Which of these 11 crystals that contain selenium has a band gap of 0.846 eV, within 0.060 eV? I calculated the band gap one candidate at a time with PBE0 in VASP 6.6.1. The geometries used here were relaxed with PBEsol first.

The mean atomic mass is already known for each candidate:

| candidate | mean atomic mass (u) |
|---|---|
| ZrHfSi2Se8 (I-4m2) | 79.80 |
| ZnHgSiSe2S2 (P-4) | 73.73 |
| Mg2Pb2TeSe3 (R3m) | 103.44 |
| Zn2TeSe (Pmn2_1) | 84.33 |
| Sn4Se5S3 (P1) | 80.49 |
| MgZnSe2 (Pmc2_1) | 61.91 |
| Sc2Cu2SeS3 (C2) | 49.02 |
| Ru4Te5Se3 (R3) | 106.60 |
| VCu3Se4 (P-43m) | 69.68 |
| Cd3Te2Se (Imm2) | 111.90 |
| Tl5CuSe8 (P-42m) | 122.66 |

Guide for the choice: in earlier results for crystals that contain selenium, those with a higher mean atomic mass mostly have a smaller band gap.

Candidate 1 is Zn2TeSe, with a band gap of 2.576 eV.

The result is above the target, so the next candidate should have a higher mean atomic mass. Tl5CuSe8 has 122.66 u and comes out at 0.834 eV.

That matches the target of 0.846 eV, and the search is done after two runs.